The question considered here is which strain along [001] under uniaxial stress gives Pb4Se3S (P4/mmm) a maximum zone-centre phonon frequency without LO shift of 183.3 cm⁻¹, to within 2.0 cm⁻¹. It is answered with PET-OMat-S calculations carried out in UPET 0.3.1. The set of settings at which calculations were possible is limited to -4.5, -3, -1.5 and 0 %.

At −4.5 %, the initial run yields 218.0 cm⁻¹. A value that is too high at an extreme setting leaves only one direction open. Accordingly, −3 % was examined next, and it gave 200.2 cm⁻¹. A straight line through the preceding two runs meets the target at approximately −1.6 %. Since −1.5 % is the nearest setting available, the calculation is made there, giving 184.0 cm⁻¹. This value meets the target of 183.3 cm⁻¹ within the tolerance, so no further runs are required.